The aim was to find the biaxial strain in the (010) plane that brings the minimum direct gap of SiO2 (C2/c) to 5.468 eV, within a tolerance of 0.008 eV, on the basis of PBEsol calculations carried out in CP2K. Prior to these calculations, all structures were relaxed with PBE. Runs can be carried out only at -1.6, -0.8, 0, +0.8 and +1.6 %, with no intermediate settings.

The first run, at 0 %, gives 5.433 eV.
Being too low, this value called for a second run to establish the direction, and at +0.8 % we find 5.395 eV.
A straight line through the last two runs reaches the target at about -0.74 %. The nearest available setting is -0.8 %, which gives 5.471 eV.
This value is within the tolerance, so the search ends after three runs.